Using VASP 6.6.1 with rev-vdW-DF2, we search for the biaxial strain in the (0001) plane at which the density of WMoTe4 (P-6m2) equals 8.222 g/cm³ to within 0.020 g/cm³. For this question, results are available only for 0, +1, +2 and +3 %.

At 0 %, the first calculation yields 8.606 g/cm³. We know that stretching a crystal usually lowers its density. With the current value too high, this points to +2 % as the next setting, and the run there gives 8.355 g/cm³. Fitting a straight line to the last two points, we expect the target at roughly +3.1 %. The closest available choice, +3 %, yields 8.233 g/cm³. That lies close enough to the target of 8.222 g/cm³, and the search is complete after three runs.

All runs described above are summarised in the next table, in the order in which they were made.

| strain (%) | density (g/cm³) |
|---|---|
| 0 | 8.606 |
| 2 | 8.355 |
| 3 | 8.233 |